I want to find, among 12 crystals of space group R3m, one with a minimum optical phonon frequency of 60 cm⁻¹ within 3 cm⁻¹. Each candidate is calculated separately with PET-OMat-S in UPET 0.3.1. For each candidate I already know the bulk modulus from earlier calculations:

```
candidate	bulk modulus (GPa)
In2Ni3PBr	68.8
Co2Ni3Cu2	182.7
CdSnSb2	34.7
AlCu2Ir	176.8
AlB4P4N	154.6
Al2Ga2In3P7	68.7
Al5Sb2As2P	59.7
VCoNiSi3	160.3
Al4Sb3As	52.0
Ni2Cu4Pt	174.6
Hf2Ti2NbN5	266.4
Be3Hg2Se3S2	58.7
```

In earlier results for crystals of space group R3m, the minimum optical phonon frequency is mostly higher when the bulk modulus is higher. This tells me which candidate to try. For Ni2Cu4Pt, my first candidate, I obtain 42 cm⁻¹. Since that falls short, I pick Co2Ni3Cu2, with the higher bulk modulus of 182.7 GPa. Its result is 59 cm⁻¹. This crystal meets the requirement, and the search ends.